Target: a defect formation energy of 8.9 eV, within 0.3 eV, among 12 yttrium vacancies. Each candidate is calculated in turn with PET-OMat-S in UPET 0.3.1.

Values of outward shift of the neighbours from earlier calculations are given for each candidate in the table below.

| candidate | crystal structure | defect | mean outward shift of neighbours (Å) |
|---|---|---|---|
| YMg2 | P6_3/mmc | Y vacancy, cell of 35 atoms | 0.02 |
| YAl2InN4 | P-42m | Y vacancy, cell of 31 atoms | 0.08 |
| YS | rock salt | Y vacancy, cell of 31 atoms | -0.01 |
| YCu3Te3 | R-3 | Y vacancy, cell of 27 atoms | -0.02 |
| YSc2InN4 | Pmm2 | Y vacancy, cell of 31 atoms | 0.11 |
| YScInN3 | P3m1 | Y vacancy, cell of 23 atoms | 0.13 |
| YPt3 | Cu3Au type | Y vacancy, cell of 31 atoms | -0.09 |
| YGa5Co | P4/mmm | Y vacancy, cell of 27 atoms | -0.13 |
| NaYS2 | R-3m | Y vacancy, cell of 27 atoms | 0.12 |
| Y2Sc2InN5 | C2/m | Y vacancy, cell of 29 atoms | 0.15 |
| YScGaInN4 | P2/m | Y vacancy, cell of 31 atoms | 0.11 |
| YB4 | P4/mbm | Y vacancy, cell of 39 atoms | 0.01 |

The choice was guided by earlier results for yttrium vacancies: where the outward shift of the neighbours is larger, the defect formation energy is mostly higher as well.

The Y vacancy in YPt3 is calculated first. Its defect formation energy comes out as 1.4 eV. The value lies below the target. A larger outward shift of the neighbours is therefore sought, and the Y vacancy in NaYS2, at 0.12 Å, gives 9.5 eV. Above target, so the next candidate has a smaller outward shift of the neighbours: the Y vacancy in YSc2InN4 at 0.11 Å, giving 8.9 eV. This crystal matches the target, so the search is stopped. Total: three runs.